**Finding the biaxial strain in the (001) plane that gives FeSb (Cmcm) a chosen density**

This protocol describes a search for the biaxial strain in the (001) plane at which the density of FeSb (Cmcm) equals 8.778 g/cm³ within 0.008 g/cm³. All runs use PBEsol in VASP 6.6.1. For this question, only the settings -0.5, 0, +0.5 and +1 % are open to us in the runs.

We start at +1 % and obtain 8.661 g/cm³.

Known from physics: stretching a crystal usually lowers its density. With the current value too low, the search moves to 0 % and obtains 8.774 g/cm³.

That is close enough to the target, and no further run is needed.